Which of 17 crystals of four elements has a transverse speed of sound of 3.76 km/s, within 0.10 km/s? To answer this, the transverse speed of sound is calculated for one candidate at a time with PET-OMat-S in UPET. Known from earlier calculations, the mean nearest-neighbour distance of the candidates is as follows.

```
candidate    structure  mean nearest-neighbour distance (Å)
ZrTi6PtSi8          Pm                               2.5004
NiPd3PtSi5        P4mm                               2.5929
Sc3Al2InN6        P31m                               1.9930
ScAl2In2N5         R3m                               1.9944
K2LiFeH6        P4/mmm                               1.9435
Al2Ga2As3P        Fmm2                               2.4285
VCu3Se3S           R3m                               2.2990
GeSnTeSe            P1                               2.7560
TiAlCoAg          Pmmm                               2.6058
Ga3In2Sb4As         Cm                               2.6534
NiPd2RuSi8          Cm                               2.4061
HfTaNb2C4          R3m                               2.2522
ZrTiRuN3          P3m1                               2.1349
Pd3PtSi2Ge2     Cmc2_1                               2.4803
VNiIr2Si4       P4/mmm                               2.5211
ScFeBi2O6           R3                               2.0901
La2AlFeO6        Fm-3m                               2.0595
```

Guided by earlier results for crystals of four elements, in which a larger mean nearest-neighbour distance mostly came with a lower transverse speed of sound, the search picks its candidates accordingly. The first candidate is Sc3Al2InN6, with a calculated transverse speed of sound of 3.90 km/s. Because the last result is too high, La2AlFeO6 is chosen next for its larger mean nearest-neighbour distance, 2.0595 Å. It yields 4.04 km/s. The result for La2AlFeO6 moved away from the target, against the rule of thumb, so the mean nearest-neighbour distance is not all that determines the outcome. The search continues. A larger mean nearest-neighbour distance is needed after this high result, and ZrTiRuN3, at 2.1349 Å, is calculated next, giving 3.82 km/s. In total three runs were needed to find the crystal that was looked for.